### Tuning the minimum direct gap of ScAl2GaN4 (P-42m) by biaxial strain in the (001) plane

For ScAl2GaN4 (P-42m), the biaxial strain in the (001) plane is sought that gives a minimum direct gap of 3.54 eV to within 0.01 eV. Each setting is evaluated with LDA in CP2K. The calculations start from structures previously relaxed with PBEsol. Runs can be carried out at -1.6, -0.8, 0, +0.8 and +1.6 %, and at no other settings.

For the first run, at 0 %, the value obtained is 3.42 eV. This is below the target, and a single run does not show in which direction to move, so a second run is made at +0.8 %. It gives 3.35 eV. The last two runs, joined by a straight line, point to roughly −1.37 %. Since −1.6 % is the nearest setting available, it is calculated next and gives 3.54 eV. That value is acceptable, and the search is complete.